# Finding the share of La replaced by Y that gives LaTeO (Cmce) a target lattice parameter c

This workflow looks for the share of La replaced by Y that brings the lattice parameter c of LaTeO (Cmce) to 6.04 Å, with a tolerance of 0.01 Å. The calculations use PBEsol in VASP. Calculations are possible at 0, 25, 50, 75 and 100 %. Settings in between these values are not covered.

The starting point is 0 %, and the result there is 6.26 Å. Because the first run was made at an extreme setting and came out too high, every remaining choice lies on one side of it. The workflow therefore moves to 25 %, and this run returns 6.21 Å. The change was in the right direction but too small. Moving further, to 50 %, gives 6.15 Å. The last two results define a straight line that reaches the target at about 96 %. Since the closest setting available is 100 %, the next run uses it and gives 6.04 Å. The search is complete after four runs, because this value is within the tolerance.